Finding the biaxial strain in the (001) plane that gives NbGe2 (I4/mmm) a desired in-plane stress

To find out which biaxial strain in the (001) plane gives NbGe2 (I4/mmm) an in-plane stress of 4.3 GPa, within 0.4 GPa, we carry out a series of MACE-MPA-0 calculations in MACE. Calculations are available only at the following settings: -1.5, -0.75, +0.75 and +1.5 %.

At -1.5 %, the first run gives -4.5 GPa.

With the result too low, we can rely on a simple physical fact: more stretching needs more tensile stress. The setting that this suggests next is +0.75 %, and it gives 2.1 GPa.

From a linear estimate based on the last two runs, the target should be reached near +1.50 %. The closest setting we can use is +1.5 %, and it yields 4.3 GPa.

This is close enough to 4.3 GPa to end the search, which took three runs in total.